At which biaxial strain in its plane does the ionisation energy of GeS2 (single layer) reach 5.80 eV, within 0.01 eV? We answer this with PBE calculations in CP2K. The setting must come from the list -0.8, 0, +0.8 and +1.6 %, as these are the only values at which a run is possible.

We begin at 0 % and obtain 5.70 eV. The result lies below the target. Since a single run does not show the direction, we try +1.6 % next and obtain 5.82 eV. Since the target falls between the values at 0 % and +1.6 %, the next run goes to +0.8 %, which lies between them. We obtain 5.76 eV. The search ends without a setting inside the tolerance. The results for +0.8 % and +1.6 %, which are adjacent, bracket the target 5.80 eV. Of these, +1.6 % comes closest and gives 5.82 eV. Interpolating linearly between them yields about +1.33 % for the target.